I wanted to find the strain along [11-20] under uniaxial stress at which the volume per atom of HfCo6Si3Ge3 (P-6m2) reaches 12.60 Å³, within 0.01 Å³, using MACE-MPA-0 calculations in MACE. Calculations can be carried out at -1.5, -0.75, 0, +0.75 and +1.5 % and at no other setting.

Starting point: 0 %, result 12.65 Å³. The value so far is too high. Since stretching a crystal usually gives it more volume, I moved to -1.5 %, which gave 12.56 Å³. From a straight line through the last two runs I expected the target near -0.83 %. The run at -0.75 %, the nearest setting, gave 12.60 Å³. The result lies within the tolerance of the target, so no further runs are needed.